Here we search for the biaxial strain in the (11-20) plane that gives GeSn2Te3 (P-3m1) an in-plane stress of 0.65 GPa, within 0.20 GPa, using PET-MAD-S 1.6 in UPET. Keep in mind that runs can be done at -2, -1, +1 and +2 % and nowhere in between.

The first run, at -2 %, gives -1.72 GPa. Because more stretching needs more tensile stress, a value that is too low points to +1 %. That run gives 0.79 GPa. This is within the tolerance, so the search stops here.